We look for the strain along [1-100] under uniaxial stress that gives Te (P3_121) a volume per atom of 32.068 Å³, within 0.030 Å³. Each run is an LDA calculation in SIESTA. You can run the calculation at -2, -1, 0, +1 and +2 %, but at no other setting.

Run 1 is at -2 %. We get 31.566 Å³.

The value so far is too low. Since stretching a crystal usually gives it more volume, we move to -1 %. It gives 31.691 Å³.

We draw a straight line through the last two results. It meets the target at about +2.0 %. We run at +2 %, the closest setting we have, and get 32.087 Å³.

That meets the target of 32.068 Å³. No more runs are needed.